To find the strain along [110] under uniaxial stress that gives TiO2 (I4_1/amd) a uniaxial stress of -3.4 GPa (within 0.3 GPa), I ran CP2K with PBEsol at several settings. The calculations can only be done at -2, -1, +1 and +2 %, so those are the values to pick from.

At -1 %, the result was -1.6 GPa.

We are too high at this point. It is known that more stretching needs more tensile stress. That points to -2 %, which gives -3.3 GPa.

This lies within the tolerance of the target. The search took two runs.